## Solution: choosing the biaxial strain in the (0001) plane that gives W2Se3S (P3m1) its wanted minimum direct gap

Problem: at which biaxial strain in the (0001) plane does the minimum direct gap of W2Se3S (P3m1) reach 1.209 eV, within 0.010 eV? Calculations with LDA in ABINIT 10.8.3 answer this. The crystal structures were relaxed beforehand with another method, PBE+D3(BJ). At settings other than -0.75, 0, +0.75 and +1.5 %, no runs are possible.

The first run, at −0.75 %, gives 1.414 eV. Result of the first run: too high, at an extreme setting. That leaves the settings on one side only. Next: 0 %, which gives 1.310 eV. Drawing a straight line through the last two results puts the target at about +0.73 %, so +0.75 % is run next and gives 1.213 eV. Since this lies within the tolerance of the target value, no further runs are needed.